At what shear strain between [001] and [110] does Zn2CoMo (P4/mmm) reach a mean nearest-neighbour distance of 2.565 Å, within 0.003 Å? I worked it out with PBE calculations in VASP. For this I'm restricted to runs at 0, +2.25, +4.5 and +6.75 %.

At 0 % the first calculation gives 2.611 Å. With the first run placed at one end of the range of settings and its result too high, all remaining candidates lie on a single side. Among them, +4.5 % comes next, and it gives 2.565 Å. That is within the tolerance, so I stopped there.